This search concerns WP2 (Cmc2_1). We want the biaxial strain in the (100) plane at which its density is 9.18 g/cm³, within 0.01 g/cm³. All runs use PBE in VASP 6.6.1. Pick the setting from this list: -1, -0.5, 0, +0.5 and +1 %. Other values cannot be run.

We start at +0.5 %. The result is 9.07 g/cm³. So far the result is too low. We use a known fact here: stretching a crystal usually lowers its density. This points to -0.5 %, which gives 9.19 g/cm³. That meets the target of 9.18 g/cm³. No more runs are needed. If we interpolate between the runs, we get exactly 9.18 g/cm³ at about -0.417 %.